Which biaxial strain in the (001) plane brings the in-plane stress of Ti3IrSi4 (Pm) to 2.7 GPa, give or take 0.3 GPa? The calculations below, done with r2SCAN in VASP, settle it. Keep in mind that calculations could only be done for -1, -0.5, +0.5 and +1 %.

At −0.5 %, the first calculation comes out at −1.3 GPa. Here the physics helps: more stretching needs more tensile stress. With the current value too low, the search moves to +0.5 %, giving 1.3 GPa. Based on a straight line through the previous two runs, about +1.04 % should do it. Running at +1 %, the nearest option, gives 2.6 GPa. With that, the target is met within tolerance and no further runs are needed.